## Step by step: choosing the biaxial strain in the (100) plane for a wanted density in Bi2Se3 (Pnma)

For Bi2Se3 (Pnma), we looked for the biaxial strain in the (100) plane at which the density was 8.389 g/cm³, give or take 0.010 g/cm³. We ran CHGNet 0.3.0+D3(BJ) in the chgnet package at one setting after another. We restricted ourselves to -2, -1, 0, +1 and +2 %, because no calculations could be carried out at any other setting.

Our first run was at 0 %. It gave 8.291 g/cm³. We were too low at this stage. Since stretching a crystal usually lowers its density, we moved to -1 %, on the side that should correct this. That run gave 8.345 g/cm³. The last two runs defined a straight line, which met the target at about -1.8 %. We chose -2 % as the nearest setting, and it gave 8.391 g/cm³. This met the target of 8.389 g/cm³ within the tolerance, so we stopped.